We look for the share of Pt replaced by In at which PtTeSe (C2/m) has a lattice parameter c of 12.3321 Å, within 0.0090 Å, using rev-vdW-DF2 in VASP 6.6.1. Only the settings 0, 8.33, 12.5 and 25 % are available for runs.

Our first run is at 25 %. It yields 12.5252 Å. Starting from an extreme setting gave a value that is too high. That leaves settings on one side only, and the next run, with 8.33 %, gives 12.3366 Å. That is close enough to the target of 12.3321 Å, and the search stops.